The aim here is to find which of 12 crystals that contain selenium has a band gap of 1.73 eV within 0.10 eV, calculating the band gap with r2SCAN+D3(BJ) in GPAW for one candidate at a time. Each structure entered these calculations after a prior relaxation with PBE.

For every candidate, the table below gives the mean atomic mass, which was known beforehand.

<table>
<tr><th>candidate</th><th>structure</th><th>mean atomic mass (u)</th></tr>
<tr><td>Cd2HgSe3</td><td>P3m1</td><td>110.39</td></tr>
<tr><td>Zn2Cd2SeS3</td><td>Pm</td><td>66.34</td></tr>
<tr><td>ZnHgSe2</td><td>P3m1</td><td>105.98</td></tr>
<tr><td>AlInCu2Se4</td><td>P-3m1</td><td>73.10</td></tr>
<tr><td>ZnCd3Se4</td><td>P-43m</td><td>89.81</td></tr>
<tr><td>Mg4Te3Se</td><td>P-43m</td><td>69.87</td></tr>
<tr><td>Mg3CdSe4</td><td>P-43m</td><td>62.65</td></tr>
<tr><td>K4SeS4</td><td>P-43m</td><td>40.40</td></tr>
<tr><td>Cu2SeS</td><td>P3m1</td><td>59.53</td></tr>
<tr><td>MgSe</td><td>zinc blende</td><td>51.64</td></tr>
<tr><td>Mg6Te3SeS2</td><td>P-62m</td><td>55.98</td></tr>
<tr><td>ZnIn2Se4</td><td>I-42m</td><td>87.27</td></tr>
</table>

Since earlier results for crystals that contain selenium mostly pair a higher mean atomic mass with a smaller band gap, candidates were chosen with this in mind.

The search begins with ZnCd3Se4, which gives a band gap of 1.07 eV. Being too low, the result leads to AlInCu2Se4, a candidate with a lower mean atomic mass of 73.10 u. Its calculation gives 0.96 eV. Contrary to the rule of thumb, AlInCu2Se4 takes the value further from the target, which shows that the mean atomic mass does not decide everything, and the search continues. Being too low, the result leads to Mg6Te3SeS2, a candidate with a lower mean atomic mass of 55.98 u. Its calculation gives 1.67 eV. This is the crystal the search was looking for, so no further candidates were examined.